The question considered here is which of 13 crystals that contain gallium reaches a transverse speed of sound of 2.103 km/s to within 0.100 km/s. Calculations in UPET 0.3.1 with PET-OMat-S address it, candidate by candidate.

Each candidate is listed below together with its mean atomic mass, which is already known.

```
candidate       structure  mean atomic mass (u)
Ga2InAs2P           I-4m2                  72.5
Li2VGaO4             C2/m                  24.8
AlGaIn2Sb4           Pmm2                 101.7
AlGaInSb3            Pmm2                  96.1
CaZn3Ga              I4mm                  61.2
Ce2GaSb4As           Cmmm                 114.0
LaGa3Rh              I4mm                  90.2
Al2GaIn4B3Sb10         C2                  91.6
Al2GaAsP2              Cm                  43.4
Al2GaIn3N6           P3m1                  46.0
GaB5As3P3            P3m1                  36.8
Sc3GaN4              Pmmm                  32.6
Ga2Cu3Ag             P3m1                  73.0
```

Among crystals that contain gallium, a higher mean atomic mass has generally been found to accompany a lower transverse speed of sound in earlier results. The selection of candidates is guided accordingly.

1. For GaB5As3P3, the first crystal considered, the transverse speed of sound comes out as 4.484 km/s.
2. Since the result exceeds the target, the next candidate is chosen with a higher mean atomic mass. This is AlGaInSb3, with a mean atomic mass of 96.1 u, and its calculation yields 2.150 km/s.

With this result, the crystal sought has been found, the target of 2.103 km/s having been met after two runs.